This search covers 10 crystals of four elements and targets an effective hole mass of 0.273 mₑ within 0.040 mₑ. The effective hole mass is calculated for each candidate in turn, with mBJ in VASP. All structures had been relaxed with PBEsol before these calculations.

From earlier calculations, the candidates have the following values of band gap.

```
candidate             band gap (eV)
Mg2Zn3SeS4 (R3m)                3.3
MgZn2TeSe2 (P3m1)               2.1
BeGeAsP (I2_12_12_1)            1.3
YScAl4N6 (Pm)                   2.3
MgZn4CdO6 (P3m1)                1.6
MgGeSeS (R3m)                   1.3
Mg3ZnS2O2 (Cmmm)                3.7
CdSiH2O4 (Pm)                   4.3
Lu8Te3SO8 (P4/mmm)              1.5
Sc2AlInN4 (R-3m)                2.3
```

Earlier results for crystals of four elements show that those with a larger band gap mostly have a larger effective hole mass, which guides our choice among them.

We start with Mg2Zn3SeS4, which gives 0.568 mₑ. The result is above the target. Next is YScAl4N6, with a smaller band gap of 2.3 eV, giving 0.560 mₑ. The value is above the target. The next candidate should have a smaller band gap. MgZn4CdO6 has 1.6 eV, and it gives 1.393 mₑ. The result for MgZn4CdO6 breaks the rule of thumb, a reminder that the band gap is not the only factor. The search continues. To bring the value down, the search moves to a smaller band gap and takes BeGeAsP (1.3 eV), which gives 0.257 mₑ. This is the crystal we were after, which completes the search.